Among 11 crystals of space group P2_1/m, we look for a mean nearest-neighbour distance of 2.75 Å, allowing a tolerance of 0.06 Å. The mean nearest-neighbour distance is computed with rVV10 in the unnamed plane-wave code, one candidate at a time. As a guide, the known values of the mean atomic mass are listed below for each candidate.

\begin{tabular}{lr}
\hline
candidate & mean atomic mass (u) \\
\hline
GeH9C3I & 17.5 \\
WSnTeS3 & 87.7 \\
GeSnTe & 106.3 \\
Ge2TeS & 76.2 \\
HfSe3 & 103.9 \\
GeH9C3Cl & 10.9 \\
SnH9C3I & 20.8 \\
HfS3 & 68.7 \\
ZnPbO2 & 76.1 \\
ZrSe3 & 82.0 \\
ZrMoTe4 & 116.3 \\
\hline
\end{tabular}

Among crystals of space group P2_1/m, a higher mean atomic mass has mostly gone together with a larger mean nearest-neighbour distance in earlier results, and the choice of candidates is guided by this. The search begins with GeH9C3I. Its mean nearest-neighbour distance is 1.27 Å. This is too low, so a crystal with a higher mean atomic mass comes next: GeSnTe, whose mean atomic mass is 106.3 u. It gives 2.73 Å. No further crystals need to be examined, since this one meets the target within the tolerance.